Looking for the right effective electron mass among crystals that contain gallium

Goal: find, among 10 crystals that contain gallium, a crystal with an effective electron mass of 0.340 mₑ, within 0.010 mₑ. We run PBEsol in GPAW on one candidate at a time. The geometries come from an earlier relaxation with PBE.

Let's start from what we have: the band gap of every candidate, known from earlier calculations.

```
candidate	band gap (eV)
LaYGa2O6 (R32)	3.428
Y2GaN3 (P3m1)	0.539
AlGa3O6 (Cm)	2.398
Ga5SbP4 (Imm2)	0.472
GaAlAs2 (P-4m2)	0.817
Ga2AsP (R3m)	0.715
GaBP2 (R3m)	0.388
MgGa4CdO8 (F-43m)	2.068
AlGaInP3 (P3m1)	0.968
Al2Ga3In3P8 (C2)	1.300
```

Here's a helpful pattern: among crystals that contain gallium, the band gap and the effective electron mass tend to rise together. A larger band gap mostly means a larger effective electron mass.

First up is AlGaInP3: 0.109 mₑ. Since the result is below the target, we pick AlGa3O6 with its larger band gap of 2.398 eV. That gives 0.257 mₑ. From a straight line through the last two results, the target sits at about 3.200 eV in band gap. Nearest of the remaining candidates is LaYGa2O6 (3.428 eV), which gives 0.481 mₑ. Think of it as a window on band gap, from 2.398 eV up to 3.428 eV. The results so far, together with the rule behind the search, say the crystal for 0.340 mₑ belongs in there. No candidate we still have untried is inside the window. AlGa3O6 is the closest, with 0.257 mₑ.